This section locates the biaxial strain in the (001) plane at which the calculated mean nearest-neighbour distance of CaO (rock salt) equals 2.3747 Å, within 0.0020 Å. All runs use WC in SIESTA. Calculations are available only at 0, +1, +2 and +3 %.

At 0 %, the initial calculation yields 2.3859 Å. The opening run at the edge of the range produced a value that is too high. With one side excluded, the search continues at +1 %, which yields 2.3736 Å. The result is close enough to the target of 2.3747 Å, so no further runs are needed.